Here the task is to find, among 13 films with (010) faces that contain selenium, a crystal whose surface energy is 0.33 J/m², with a tolerance of 0.03 J/m². Each candidate is calculated separately with PBEsol, running VASP.

I start from the mean nearest-neighbour distance of the candidates, which is known from earlier calculations:

| candidate | crystal structure | film | mean nearest-neighbour distance (Å) |
|---|---|---|---|
| Pb5Te3Se2(010) | C2/m | 12.6 Å | 2.957 |
| HfPt2TeSe5(010) | Cm | 5.6 Å | 2.473 |
| Hg2SeS(010) | Cm | 6.4 Å | 2.523 |
| Sb4Te5Se(010) | Cm | 8.5 Å | 2.754 |
| GaCuSeS(010) | Cc | 7.7 Å | 2.265 |
| Pt3Se4S2(010) | C2/m | 5.6 Å | 2.385 |
| Bi2Sb2Te5Se(010) | Cm | 4.3 Å | 2.761 |
| Ag2Se(010) | Cmcm | 7.8 Å | 2.502 |
| ZnCdSe2(010) | Cm | 4.1 Å | 2.422 |
| Zn4SeS3(010) | Cm | 5.8 Å | 2.283 |
| MgCd2HgSe4(010) | Cm | 10.7 Å | 2.578 |
| PdPtSe4(010) | P2_1/c | 5.8 Å | 2.387 |
| Mg2SeS(010) | Pmmn | 10.6 Å | 2.595 |

For films with (010) faces that contain selenium, I know from earlier results that the surface energy mostly falls as the mean nearest-neighbour distance rises. Where I need a lower surface energy, I pick a candidate whose mean nearest-neighbour distance is larger.

1. To begin, I calculate Pt3Se4S2(010) and obtain a surface energy of 1.05 J/m².
2. That is too high, so I turn to a crystal with a larger mean nearest-neighbour distance: Pb5Te3Se2(010), at 2.957 Å. It gives 0.23 J/m².
3. Since the value lies below the target, I choose a crystal with a smaller mean nearest-neighbour distance. This is Bi2Sb2Te5Se(010) (2.761 Å), which gives 0.28 J/m².
4. From a linear estimate based on the last two results, the target should lie near a mean nearest-neighbour distance of 2.565 Å. The closest remaining candidate is MgCd2HgSe4(010) (2.578 Å). It gives 0.34 J/m².

That is within the tolerance, so this is the crystal I was looking for.